At which share of Ta replaced by Nb does the density of Ta6Fe7 (R-3m) come to 8.55 g/cm³, within 0.20 g/cm³? Calculations with SevenNet-l3i5 in SevenNet 0.13.0 are used to answer this. Calculations are available only at the following settings: 0, 16.7, 50, 83.3 and 100 %.

Starting at 16.7 %, the result is 12.62 g/cm³. Too high so far. To find out which way to move, a second run is made at 0 %, and it yields 13.43 g/cm³. This is further from the target than before, so 83.3 %, in the opposite direction, is tried next. It gives 9.31 g/cm³. A straight line through the last two runs reaches the target at about 99 %. The nearest available setting is 100 %, which gives 8.51 g/cm³. The search ends at 100 %, where the value of 8.51 g/cm³ meets the target of 8.55 g/cm³.